# Strain along [001] under uniaxial stress and the volume per atom of NiPtMo (Imm2)

We seek the strain along [001] under uniaxial stress at which NiPtMo (Imm2) has a volume per atom of 13.912 Å³, within 0.004 Å³. The answer comes from SevenNet-0 calculations in SevenNet 0.13.0. We can compute results at -2, -1, 0, +1 and +2 %, and at no other setting.

First, a run at 0 %. It gives 13.897 Å³. The value so far is too low. It is known that stretching a crystal usually gives it more volume. The next run therefore used +2 % and gave 13.930 Å³. A straight line through the last two runs reaches the target at about +0.9 %. The nearest available setting is +1 %. It gives 13.914 Å³. This meets the target of 13.912 Å³ within the tolerance. The search ends after three runs.